Which of 9 crystals of three elements has a transverse speed of sound of 2.36 km/s, within 0.10 km/s? To answer this, the transverse speed of sound is computed with PBE, using CP2K 2026.2, for one candidate at a time.

For each candidate, the mean nearest-neighbour distance has already been calculated. These values are given in the table that follows.

```
candidate                  mean nearest-neighbour distance (Å)
Pb3Se2S (P-3m1)                                          3.065
CaNbO3 (cubic perovskite)                                2.180
ScAuTe2 (R3m)                                            2.787
Ge3Se2S (P-3m1)                                          2.781
LiScS2 (R-3m)                                            2.605
ZrGeO3 (cubic perovskite)                                2.242
MgTiO3 (R-3)                                             1.916
ScAlN2 (P4/mmm)                                          2.164
Cd3Te2Se (P3m1)                                          2.780
```

In earlier results for crystals of three elements, those with a larger mean nearest-neighbour distance mostly had a lower transverse speed of sound. The search relies on this trend when choosing candidates.

The calculation for LiScS2, the first candidate, gives 3.72 km/s. This is too high, so the next candidate should have a larger mean nearest-neighbour distance: ScAuTe2, with 2.787 Å. It gives 0.86 km/s. Drawing a straight line through the two most recent results points to a mean nearest-neighbour distance near 2.692 Å. Among the crystals left, Cd3Te2Se, at 2.780 Å, is nearest, and its result is 1.58 km/s. The search ended without a match. Judging from the results so far and the rule that guided the search, the sought crystal should have a mean nearest-neighbour distance between 2.605 Å and 2.780 Å, but none of the untried candidates falls in that range. The closest result, 1.58 km/s, belonged to Cd3Te2Se.